Finding the biaxial strain in its plane that gives GeSnSe2 (single layer) a chosen ionisation energy

The aim is to find the biaxial strain in its plane that brings the ionisation energy of GeSnSe2 (single layer) to 5.294 eV, to within 0.010 eV. Each run is a calculation with r2SCAN+rVV10 in VASP. Calculations are available only at 0, +1.5, +3 and +4.5 %.

The calculation at +4.5 %, the first in the series, gives 5.333 eV.

The search began at the end of the range of settings, where the result came out too high. This leaves settings on one side only. With +3 % the calculation gives 5.301 eV. This meets the target of 5.294 eV within the tolerance, which ends the search.